**A step-by-step search among crystals that contain lead for a target minimum direct gap**

The target is a minimum direct gap of 4.491 eV, with a tolerance of 0.200 eV. There are 10 crystals that contain lead to choose from. We calculate them one at a time, with GLLB-SC in GPAW. Before these calculations, the structures were relaxed. The method used for that step was LDA.

Each candidate has a known mean atomic mass. The following table lists them.

| candidate | structure | mean atomic mass (u) |
|---|---|---|
| PbZrO3 | P4mm | 69 |
| SnPbO3 | Amm2 | 75 |
| BaTi2PbO6 | Fm-3m | 54 |
| PbS | rock salt | 120 |
| PbClF | half-Heusler | 87 |
| SnPbO3 | P4mm | 75 |
| CsPbBr2F | P4/mmm | 104 |
| Pb3TeSeS | P3m1 | 143 |
| HfTiPb2O6 | Pmm2 | 74 |
| Pb4Te2SeS | C2/m | 149 |

Here is a useful pattern from earlier results. Among crystals that contain lead, the minimum direct gap is mostly smaller when the mean atomic mass is higher. This guides the search.

We start with HfTiPb2O6. The calculation gives 3.951 eV. The result is below what we want. We turn to PbZrO3, which has a lower mean atomic mass of 69 u. Its calculation gives 4.574 eV. This is the crystal we were looking for. The search stops here.